The aim is to find the biaxial strain in the (0001) plane at which AlIn3As4 (R3m) has a volume per atom of 28.03 Å³, within 0.06 Å³. The runs were made with PBE in VASP. Runs are possible at -1.5, -0.75, 0, +0.75 and +1.5 %, and not at any setting in between.

The result of the first run, at -0.75 %, is 27.73 Å³. Here the value is too low, and stretching a crystal usually gives it more volume. This points to 0 % as the next setting, which yields 28.02 Å³. This is within the tolerance of the target, so the search ends after two runs.